Of 12 crystals of four elements, the aim was to identify one with a longitudinal speed of sound of 6.41 km/s, to within 0.20 km/s. The longitudinal speed of sound was obtained with PBEsol in VASP, candidate by candidate.

The following table lists the known mean atomic mass of each candidate.

| candidate | structure | mean atomic mass (u) |
|---|---|---|
| MgCd3Se2S2 | R3m | 72.95 |
| Cd4TeSeS2 | Cm | 90.04 |
| ZrCdAu6Se6 | R3 | 132.81 |
| ZnIn4CdO8 | F-43m | 54.65 |
| TaNb2VN4 | Pmm2 | 59.22 |
| Al2B2AsP3 | Amm2 | 30.43 |
| MgZnCdSe3 | P3m1 | 73.17 |
| CsNaNb2O6 | P4/mmm | 43.77 |
| Al2GaSb2As | Imm2 | 73.69 |
| Al2GaInN4 | P4/mmm | 36.82 |
| Al2Ga2AsP3 | Amm2 | 45.16 |
| K2Be2SbAs | P-6m2 | 48.82 |

Among crystals of four elements, earlier results had shown that a higher mean atomic mass was mostly accompanied by a lower longitudinal speed of sound. I used this to choose the next candidate. The first candidate was MgCd3Se2S2, whose longitudinal speed of sound came out as 4.06 km/s. The value fell short of the target, and CsNaNb2O6, whose mean atomic mass of 43.77 u was lower, was calculated next. It gave 7.69 km/s. A straight line through the last two results gave about 54.06 u for the mean atomic mass at the target. The candidate left closest to this was ZnIn4CdO8, at 54.65 u, and it gave 5.58 km/s. Based on a linear estimate from the last two results, the target corresponded to a mean atomic mass of about 50.37 u. Next came K2Be2SbAs, the nearest remaining candidate (48.82 u), which gave 4.73 km/s. Contrary to the rule of thumb, K2Be2SbAs moved the result away from the target. The mean atomic mass evidently did not decide the outcome on its own, and the search went on. As the result lay below the target, Al2Ga2AsP3 was taken next for its lower mean atomic mass of 45.16 u, and it gave 6.34 km/s. It was thus the crystal the search had aimed at, and no further candidates were examined.